### Using share of Sn replaced by Zr to adjust the band gap of SnO2 (C2/m)

Our task is to find the share of Sn replaced by Zr that brings the band gap of SnO2 (C2/m) to 4.3 eV, within 0.2 eV. Each trial is a calculation with optPBE-vdW, run in VASP. Not every setting can be computed. The runs are limited to 0, 25, 50, 75 and 100 %.

At 0 %, the starting point, the value comes out as 0.7 eV. The opening run, at one extreme of the settings, fell short of the target. Because of this, only settings on one side are left. We try 50 % next and obtain 3.1 eV. Drawing a straight line through the last two results, we expect the target near 75 %. We run at 75 %, the closest setting available, and obtain 3.5 eV. Still short of the target, we push on in the same direction. At 100 % the value is 4.4 eV. This is within the tolerance of the target, so the search ends after four runs.

All runs mentioned above are shown in the table below. Their order follows the order of the work.

```
share replaced (%)  band gap (eV)
0                             0.7
50                            3.1
75                            3.5
100                           4.4
```